**Finding the pressure that sets the lattice parameter c of NbWSe2S2 (P-6m2)**

This search determines the pressure that brings the lattice parameter c of NbWSe2S2 (P-6m2) to 12.199 Å (tolerance 0.010 Å). Each run is a PBE+D3(BJ) calculation in VASP 6.6.1. Runs are available only at 0, 0.5, 1, 1.5 and 2 GPa.

The search starts at 0 GPa, where the value is 12.403 Å. The current value is too high, and pressure usually shortens the lattice parameters. This points to 1 GPa as the next setting. It gives 12.257 Å. From the last two runs, a straight line places the target at roughly 1.40 GPa, so the nearest available setting, 1.5 GPa, is run next and gives 12.197 Å. The value falls inside the tolerance, and the search ends here.